This section searches 9 crystals of space group R-3m for one with a shear modulus of 94.5 GPa, to within 2.0 GPa. Candidates are calculated one at a time with MACE-MPA-0 in MACE 0.3.16. The mean nearest-neighbour distance of each candidate, known from earlier calculations, is listed in the table below.

| candidate | mean nearest-neighbour distance (Å) |
|---|---|
| Mg2ZnAu3 | 2.7623 |
| CsIBr2 | 2.9977 |
| CsPt2S3 | 2.5533 |
| Co4NiSi10 | 2.3129 |
| NiAgPt2 | 2.6574 |
| MnCoS2 | 2.4248 |
| Mg2ZnAg3 | 2.7971 |
| Mg2ZnCu3 | 2.6491 |
| Zr2Hf2SnO10 | 2.2081 |

The choice was guided by a trend seen in earlier results for crystals of space group R-3m, namely that a larger mean nearest-neighbour distance mostly comes with a lower shear modulus. The first candidate is CsPt2S3, and its shear modulus comes out as 15.8 GPa. As this is below the target, the next candidate is Zr2Hf2SnO10, whose mean nearest-neighbour distance of 2.2081 Å is smaller. Its calculation yields 94.2 GPa. This value meets the target within the tolerance, so this crystal is the one being looked for.